Identifying a crystal with a given minimum direct gap among crystals that contain chlorine

We search 12 crystals that contain chlorine for one with a minimum direct gap of 4.7 eV within 0.2 eV, calculating minimum direct gap with r2SCAN in VASP for one candidate at a time. Crystal structures were relaxed beforehand with PBE. The candidates and their known mean atomic mass:

| candidate | structure | mean atomic mass (u) |
|---|---|---|
| MgCl2 | I-42d | 31.74 |
| Na2ZrWCl6 | P-3m1 | 53.37 |
| CsLiBrCl | R3m | 63.80 |
| KNaCl2 | R-3m | 33.25 |
| Li4BrCl3 | Cmmm | 26.75 |
| ZnCl2 | I-42d | 45.43 |
| K3Cd2Cl7 | I4/mmm | 49.19 |
| Tl2BrCl | P4/mmm | 131.03 |
| Na6BrClO2 | P4/mmm | 28.53 |
| BiSeCl | Pnma | 107.80 |
| CsRbZrCl6 | F-43m | 58.03 |
| Rb2SnCl6 | Fm-3m | 55.82 |

Candidates are ordered using a trend found earlier for crystals that contain chlorine, in which a higher mean atomic mass mostly goes with a smaller minimum direct gap.

Starting with Li4BrCl3, the minimum direct gap is 6.3 eV. This is above the target, so the next candidate has a higher mean atomic mass: Rb2SnCl6, with a mean atomic mass of 55.82 u. It gives 3.0 eV. From a linear fit to the last two results, the target corresponds to a mean atomic mass near 40.84 u. ZnCl2, at 45.43 u, is calculated next: 4.7 eV. This is the crystal that was sought, and the search ends.